Which share of Al replaced by Ga brings the density of AlBPN (P3m1) to 4.23 g/cm³, within 0.06 g/cm³? Calculations with revPBE in GPAW 26.7.0 can answer this. Runs are possible at 0, 33.3, 66.7 and 100 % and at no other settings.

At 33.3 %, the calculation gives 3.35 g/cm³. This falls short of the target. To find out which direction raises it, a second run at 0 % was made, giving 2.91 g/cm³. A straight line through the last two runs reaches the target at about 100 %. The nearest available setting is 100 %, which gave 4.21 g/cm³. That is close enough to the target of 4.23 g/cm³, and the search concludes after three runs.